We seek the biaxial strain in the (111) plane at which LuNiSb (half-Heusler) has a density of 10.06 g/cm³, to within 0.02 g/cm³, and we use LDA in GPAW to find it. The setting must come from the list 0, +1.2, +2.4 and +3.6 %, as these are the only values at which a run is possible.

The first run, at 0 %, gives 10.38 g/cm³. The value so far is too high. Since stretching a crystal usually lowers its density, the next run moves to +2.4 %, which gives 10.07 g/cm³. The value falls within the tolerance, which concludes the search.